Calculations with PET-OMat-S in UPET 0.3.1 search 13 crystals that contain titanium for a density of 7.696 g/cm³, within 0.200 g/cm³. One candidate is calculated at a time.

For all candidates, the mean atomic mass is known in advance. The values are as follows.

| candidate | structure | mean atomic mass (u) |
|---|---|---|
| HfTi2Te3 | P-62c | 109.50 |
| Ti2AlCu | P4/mmm | 46.57 |
| HfTiPb2O6 | R3m | 73.68 |
| TiPbN2 | Ima2 | 70.77 |
| Ba2ZrTiO6 | P4mm | 50.97 |
| Ti2Pt2SiGe | R3m | 97.77 |
| ZrTiAs2 | P-6m2 | 72.23 |
| ZrTi2MoSi4 | Pm | 49.41 |
| ZrTi9Ge6 | Amm2 | 59.86 |
| Ti2PN | P4/mmm | 35.18 |
| HfTi2WSi4 | Pm | 71.30 |
| LiTi2S4 | spinel | 32.99 |
| TiPd | CsCl type | 77.14 |

Earlier results for crystals that contain titanium show that those with a higher mean atomic mass mostly have a higher density. This trend guided the choice of candidates.

First, TiPbN2 is tried. It gives a density of 7.217 g/cm³.

This is too low. A crystal with a higher mean atomic mass is next. This is TiPd, with a mean atomic mass of 77.14 u. It gives 8.011 g/cm³.

From the last two results, a linear estimate gives a mean atomic mass of about 74.61 u. The next candidate is HfTiPb2O6, with 73.68 u. It gives 8.965 g/cm³.

The result for HfTiPb2O6 goes against the rule of thumb. It lies further from the target. Factors other than the mean atomic mass matter as well. The search goes on. To lower the result, the next crystal has a lower mean atomic mass: HfTi2WSi4, at 71.30 u. Its calculation gives 7.769 g/cm³.

This is the crystal that was looked for. No further crystals were checked.